This brief searches 10 crystals of space group I-4 that contain tellurium for an effective hole mass of 0.158 mₑ within 0.005 mₑ. Candidates are calculated one by one with PBE in Quantum ESPRESSO. The band gap of each candidate, from earlier calculations, is listed below.

| candidate | band gap (eV) |
|---|---|
| CsLiTeO4 | 2.897 |
| AlGaAg2Te4 | 0.554 |
| ZnIn2Te4 | 0.832 |
| ZnGa2Te4 | 1.028 |
| Ga2CdTe4 | 1.049 |
| AlInCdTe4 | 1.241 |
| MgZnCd2Te4 | 1.095 |
| GaInHgTe4 | 0.585 |
| ZnGaInTe4 | 0.894 |
| Al2HgTe4 | 1.081 |

Earlier results for crystals of space group I-4 that contain tellurium show that those with a larger band gap mostly have a larger effective hole mass, which guides the choice.

First comes Ga2CdTe4. Its effective hole mass is 0.218 mₑ. Too high, so the search moves to a smaller band gap and takes ZnGa2Te4, with 1.028 eV. The result is 0.210 mₑ. The last result is too high, so a crystal with a smaller band gap comes next: ZnGaInTe4, at 0.894 eV. It gives 0.198 mₑ. That is too high. The next candidate has a smaller band gap: ZnIn2Te4 (0.832 eV), which gives 0.198 mₑ. Above target. Next is GaInHgTe4, whose band gap is smaller, at 0.585 eV. It returns 0.157 mₑ. The search ends with this crystal, which meets the target after five runs.